Here we search among 8 crystals that contain chlorine for a band gap of 6.159 eV. A result within 0.070 eV counts as a match. We calculate the candidates one after another with BLYP in VASP. The crystal structures used here were relaxed beforehand with a different method, PBEsol.

The following table gives the mean atomic mass of each candidate. These values are known before the search begins.

```
candidate     structure  mean atomic mass (u)
Na3LiCl4          Pm-3m                 27.21
NaLiCl2          P4/mmm                 25.21
LiCl          rock salt                 21.20
K5BrCl4            R-3m                 41.72
NaCl          rock salt                 29.22
Li5BrCl4           R-3m                 25.64
Cs2Ag4IBrCl4         Pm                 87.16
Na5BrCl4           R-3m                 33.67
```

Let us use what is already known about crystals that contain chlorine. For these crystals, earlier results show that a higher mean atomic mass mostly comes with a smaller band gap, and this helps us decide which candidate to try.

We start with NaCl, whose band gap comes out as 5.217 eV. Too low. So the next pick has a lower mean atomic mass. LiCl, with 21.20 u, gives 6.737 eV. If we draw a straight line through the last two results, it reaches the target at a mean atomic mass of roughly 24.25 u. The closest remaining candidate is NaLiCl2 (25.21 u), which gives 5.737 eV. Here the search stops without a result. If we follow the rule that guided it and look at the values gathered so far, the mean atomic mass we are after should be between 21.20 u and 25.21 u. No untried candidate sits inside those bounds. Of all the crystals we computed in three runs, NaLiCl2 came closest, with a value of 5.737 eV.